### Finding the pressure that gives Mg3ZnO4 (P4/mmm) a chosen lattice parameter a

The pressure is varied until the lattice parameter a of Mg3ZnO4 (P4/mmm) comes to 2.9411 Å, within 0.0030 Å. The runs use PBEsol in GPAW. The search is limited to the settings 0, 2.5, 5 and 10 GPa, since runs are possible there and nowhere else.

A first run at 0 GPa gives 2.9935 Å. So far the result is too high. It is known that pressure usually shortens the lattice parameters. This points to 5 GPa as the next setting, which gives 2.9651 Å.

A linear estimate from the last two runs points to about 9.2 GPa. The closest setting on offer is 10 GPa. It gives 2.9400 Å. This is within the tolerance, and the search ends after three runs.